The target is a formation energy of −0.958 eV/atom, with a tolerance of 0.100 eV/atom, among 12 crystals that contain aluminium. Each candidate is calculated separately with r2SCAN+D3(BJ) in the unnamed code.

For each candidate, the volume per atom from earlier calculations is as follows.

| candidate | volume per atom (Å³) |
|---|---|
| Al3GaTe10 (P1) | 32.387 |
| YAl3O6 (R3) | 9.505 |
| AlB3SbN3 (Pmm2) | 12.790 |
| ScAlGa2In4N8 (C2) | 13.458 |
| Al2In2BiAs3 (Amm2) | 27.305 |
| Zn2AlCuS4 (I-42m) | 18.671 |
| Ta2Al5Ag (P4/mmm) | 15.994 |
| BaCaAlRuO6 (F-43m) | 11.524 |
| Al3Ga5Se8 (P3m1) | 24.640 |
| ScAl2InN4 (P3m1) | 12.530 |
| Al2GaTl3TeSe5 (Cm) | 28.717 |
| LaAl2BiO6 (P4_2/mcm) | 10.703 |

Earlier results for crystals that contain aluminium show that those with a larger volume per atom mostly have a higher formation energy. That guides the choice of the next candidate.

1. The first candidate is Al3Ga5Se8, with a formation energy of −0.739 eV/atom.
2. The last result lies above the target. Going to a smaller volume per atom, the choice is Zn2AlCuS4 with 18.671 Å³, giving −1.026 eV/atom.

With this result inside the tolerance, the search is complete after two runs.